The task is to find, among 11 crystals of space group Fm-3m, one whose effective electron mass is 0.326 mₑ, within 0.020 mₑ. I calculate candidates one by one with rSCAN in VASP. We already have the minimum direct gap for every candidate from earlier calculations. They are:

| candidate | minimum direct gap (eV) |
|---|---|
| Rb2NbBiO6 | 0.481 |
| BaSrTi2O6 | 2.172 |
| BaSrZr2O6 | 3.783 |
| LiTlCl3 | 1.675 |
| Ba2NaClO6 | 1.428 |
| NbVAg2O6 | 0.590 |
| NaTlCl3 | 1.682 |
| BaSrHf2O6 | 4.256 |
| LiRePb2O6 | 1.699 |
| NaLaTi2O6 | 2.211 |
| Cs2NaYBr6 | 4.702 |

Among crystals of space group Fm-3m, a larger minimum direct gap mostly goes with a larger effective electron mass, according to earlier results. That guides which candidate I try.

1. The first candidate is NaLaTi2O6, with an effective electron mass of 0.607 mₑ.
2. That is too high, so I take a crystal with a smaller minimum direct gap next: NbVAg2O6, whose minimum direct gap is 0.590 eV. It gives 0.339 mₑ.

That is within the tolerance, so this is the crystal the search was for.